This example searches 11 crystals of space group P4/mmm for a longitudinal speed of sound of 5.796 km/s, within 0.200 km/s. Using UPET with PET-OMat-S, we calculate the candidates one by one. We begin with what is already known. Earlier calculations provide the volume per atom for every candidate, and these values are collected here.

| candidate | volume per atom (Å³) |
|---|---|
| ZrTaSi2 | 18.224 |
| MnFeNi5Pd | 11.822 |
| SnPbTeS | 30.319 |
| Hg4TeSe2S | 25.306 |
| TiAl5Co | 15.382 |
| HgPbTe2 | 32.543 |
| Fe6CoPt | 12.338 |
| ScAl2InN4 | 10.613 |
| CaCuO2 | 12.011 |
| NbMo2 | 16.545 |
| Fe4CoNi5 | 11.120 |

The choice is guided by earlier results for crystals of space group P4/mmm. In these, a larger volume per atom mostly comes with a lower longitudinal speed of sound.

We begin with TiAl5Co. Its longitudinal speed of sound comes out as 7.326 km/s.

This is too high, so a crystal with a larger volume per atom comes next: Hg4TeSe2S, with 25.306 Å³. It gives 2.783 km/s.

A linear estimate from the two most recent results suggests a volume per atom of roughly 18.724 Å³. The closest candidate left is ZrTaSi2, at 18.224 Å³, which yields 5.241 km/s.

Joining the last two results with a straight line points to a volume per atom near 16.625 Å³. The closest remaining candidate is NbMo2, at 16.545 Å³, which yields 5.909 km/s.

For NbMo2 we obtain 5.909 km/s, which meets the target. In total the search needed four runs.